At which biaxial strain in the (110) plane does the maximum zone-centre phonon frequency without LO shift of ZrSiO4 (F-43m) reach 1071.21 cm⁻¹, within 0.70 cm⁻¹? Calculations with LDA in CP2K are used to answer this. Calculations are available at -1.5, -1, -0.5 and 0 % and at no other settings.

The search opens with a run at 0 %, which gives 1061.79 cm⁻¹. Since the first run sat at a limit of the range and undershot, the remaining candidates all lie on one side. Of these, -0.5 % comes next, with a result of 1066.55 cm⁻¹.

According to a straight line through the two most recent results, the target lies at about -0.99 %. Since the nearest setting available is -1 %, the next run is made there and gives 1071.34 cm⁻¹. Since this falls within the tolerance, the search is complete.

Gathered here, in the order of their execution, are all the runs described in this section.

```json
[
  {"strain (%)": 0, "max. phonon at Γ, no LO shift (cm⁻¹)": 1061.79},
  {"strain (%)": -0.5, "max. phonon at Γ, no LO shift (cm⁻¹)": 1066.55},
  {"strain (%)": -1, "max. phonon at Γ, no LO shift (cm⁻¹)": 1071.34}
]
```